The aim is to find the share of Ga replaced by In that brings the band gap of Ga2O3 (R-3c) to 1.53 eV, within 0.08 eV. We answer this with r2SCAN+D4 in the unnamed code. All calculations use structures that we first relax with PBE. The available settings are limited to 0, 25, 50, 75 and 100 %.

We start at 75 % and obtain 1.75 eV. The value exceeds the target. To find the direction, we run a second calculation at 100 %, which gives 1.53 eV. This satisfies the tolerance, and the search concludes.